# Finding the share of Sn replaced by C at which Ge3Sn (P3m1) reaches a target density of states near the Fermi level

At which share of Sn replaced by C does the density of states near the Fermi level of Ge3Sn (P3m1) reach 0.129 states/eV per atom, within 0.008 states/eV per atom? This question is answered by calculations with PBE+D3 in VASP 6.6.1. The geometries entering these calculations come from an earlier relaxation with PBEsol. Each run must use one of the following settings: 33.3, 50, 83.3 and 100 %.

The first run, at 33.3 %, gives 0.074 states/eV per atom. An extreme setting was tried first. Its result falls short of the target, which leaves settings on one side only. Next: 83.3 %, with 0.143 states/eV per atom.

The target lies between the results at 33.3 % and 83.3 %, so the next run is made at 50 %, between them. It gives 0.104 states/eV per atom. The search ends without a setting that meets the tolerance. Between the neighbouring settings 50 % and 83.3 % the result passes the target of 0.129 states/eV per atom, yet both results lie outside the tolerance. The best available is 83.3 %, which gives 0.143 states/eV per atom, and a straight-line estimate puts the target at about 71 %.